A target transverse speed of sound among crystals of space group Pmmm

Here we search among 13 crystals of space group Pmmm for one with a transverse speed of sound of 4.16 km/s, within 0.08 km/s. Each candidate is calculated in turn with PBEsol in the unnamed code. The table below gives the mean nearest-neighbour distance for each candidate, as obtained in earlier calculations.

```
candidate     mean nearest-neighbour distance (Å)
Zr3NbO8                                      2.17
BaSrTiNbO6                                   2.16
Al4NiIr2Ru                                   2.55
ZrTa3C4                                      2.23
Ni5Cu4Pd3Sn4                                 2.65
Hf3NbN4                                      2.22
RhIrWMo                                      2.73
Al4NiPt2Ru                                   2.56
Al4NiPtIrRu                                  2.53
MnInNiRh                                     2.65
TiIrSi2                                      2.60
VNi4Mo                                       2.49
Al4CoNi2Rh                                   2.48
```

Earlier results for crystals of space group Pmmm show that those with a larger mean nearest-neighbour distance mostly have a lower transverse speed of sound, and we use this to guide the choice.

The first candidate is Ni5Cu4Pd3Sn4, and its transverse speed of sound comes out as 2.25 km/s. That is too low, so next comes a crystal with a smaller mean nearest-neighbour distance: BaSrTiNbO6, whose mean nearest-neighbour distance is 2.16 Å. It gives 4.15 km/s. So this is the crystal in question, and no further candidates need to be checked.